This section determines the biaxial strain in the (001) plane at which CdPTe3 (C2/m) attains a minimum direct gap of 0.62 eV, with a tolerance of 0.01 eV. All runs use PBEsol+D3(BJ) in VASP. The calculations start from structures relaxed with another method, PBE+D3(BJ). The settings open to calculation are 0, +1.2, +2.4 and +3.6 %.

The search starts at 0 %, where the value is 0.49 eV.

The opening run sat at one end of the range of settings. Its value is too low. This leaves only the settings on one side. The search continues with +1.2 %, which yields 0.55 eV.

A linear estimate from the last two runs puts the target near +2.6 %. We run at +2.4 %, the closest available setting, and obtain 0.60 eV.

The last step went the right way but not far enough. The next run, further on at +3.6 %, gives 0.63 eV.

This meets the target of 0.62 eV within the tolerance. The search stops after four runs.